Among 10 crystals of space group Pmmm, one with a maximum zone-centre phonon frequency without LO shift of 275.5 cm⁻¹, within 5.0 cm⁻¹, was to be found. Candidates were calculated one at a time with PET-OMat-S in UPET 0.3.1. Earlier calculations have already provided the mean nearest-neighbour distance of every candidate. These values are listed here:

```
candidate,mean nearest-neighbour distance (Å)
TiAlCoNi,2.5177
CdPb3Te3Se,3.1231
MnFePdPt,2.6897
TiAlCoMo,2.5841
MnFeCoNi,2.4756
Al2Ni3Pt3,2.5796
Co3Ag,2.4342
TiTaGe2,2.7871
NbCoRhRu,2.6900
Fe3Ni4Pt,2.5212
```

The candidates were chosen with the help of earlier results for crystals of space group Pmmm, in which a larger mean nearest-neighbour distance mostly goes together with a lower maximum zone-centre phonon frequency without LO shift. A value of 213.2 cm⁻¹ was obtained for NbCoRhRu, the first candidate. To bring the result up, Fe3Ni4Pt was taken next, as its mean nearest-neighbour distance of 2.5212 Å is smaller. It gave 278.6 cm⁻¹. The target of 275.5 cm⁻¹ is met within the tolerance, so this crystal is the one that was sought.